### Screening crystals of space group P3m1 by minimum direct gap

Among 15 crystals of space group P3m1, the aim was a minimum direct gap of 1.14 eV to within 0.07 eV. Each candidate was calculated in turn with LDA in CP2K 2026.2.

The table below lists the formation energy of each candidate from earlier calculations.

```json
[
  {"candidate": "Zn4TeSe3", "formation energy (eV/atom)": -0.5923},
  {"candidate": "AlBP2", "formation energy (eV/atom)": -0.2444},
  {"candidate": "MgZn2Se3", "formation energy (eV/atom)": -0.8261},
  {"candidate": "ScIn2BN4", "formation energy (eV/atom)": -0.4980},
  {"candidate": "AlIn2As3", "formation energy (eV/atom)": -0.2836},
  {"candidate": "Cd5HgS6", "formation energy (eV/atom)": -0.6004},
  {"candidate": "ZrSnSe2S2", "formation energy (eV/atom)": -0.9885},
  {"candidate": "CdHgSnSe3", "formation energy (eV/atom)": -0.2322},
  {"candidate": "Zn3Se2S", "formation energy (eV/atom)": -0.7607},
  {"candidate": "AlIn2AsP2", "formation energy (eV/atom)": -0.3022},
  {"candidate": "LaYO3", "formation energy (eV/atom)": -3.7449},
  {"candidate": "Zn2HgSeS2", "formation energy (eV/atom)": -0.6101},
  {"candidate": "ScGeSb3Te7", "formation energy (eV/atom)": -0.3454},
  {"candidate": "YAl4BN6", "formation energy (eV/atom)": -1.4213},
  {"candidate": "ScGaS3", "formation energy (eV/atom)": -1.4755}
]
```

The choice was guided by earlier results for crystals of space group P3m1: a higher formation energy mostly went with a smaller minimum direct gap.

The minimum direct gap of CdHgSnSe3, the first candidate, was 0.64 eV. The value fell short of the target, so we moved to a lower formation energy and took Zn2HgSeS2 (−0.6101 eV/atom), which gave 0.48 eV. The step to Zn2HgSeS2 led away from the target, against expectation, so the formation energy did not tell the whole story. The search continued. Since the result was too low, we chose ZrSnSe2S2, with a lower formation energy of −0.9885 eV/atom. It gave 1.13 eV. It met the target of 1.14 eV, so no further crystals were examined.